Here is the search for a band gap of 0.53 eV, within 0.10 eV, among 11 crystals of space group Amm2. The band gap was calculated for one candidate at a time, with PBE in VASP 6.6.1.

For each candidate, the mean nearest-neighbour distance is known from earlier work, and I've listed it below.

| candidate | mean nearest-neighbour distance (Å) |
|---|---|
| SrSn2PbO6 | 2.18 |
| Al13Co2Sn | 2.63 |
| Zr2TiPb3O9 | 2.07 |
| Ba2TiPbO6 | 2.14 |
| SrHf2PbO6 | 2.15 |
| Y2GaPb2As | 3.00 |
| Ba2CaZr2HfO9 | 2.20 |
| Cu2SeSO8 | 1.64 |
| TiAl4Mo | 2.68 |
| Al4SbAsP2 | 2.45 |
| Cu5AgSn2 | 2.68 |

I chose candidates with one trend in mind: in earlier results for crystals of space group Amm2, those with a larger mean nearest-neighbour distance tend to have a smaller band gap.

1. I started with Zr2TiPb3O9, which came out at 2.70 eV.
2. Being above the target, this pointed towards a larger mean nearest-neighbour distance, so I took Al13Co2Sn next, with a mean nearest-neighbour distance of 2.63 Å, and got 0.00 eV.
3. A linear estimate based on the last two runs points to a mean nearest-neighbour distance of about 2.52 Å, so I took Al4SbAsP2, whose mean nearest-neighbour distance of 2.45 Å is the nearest remaining. It gave 0.51 eV.

This crystal fits the target, so no further candidates needed checking.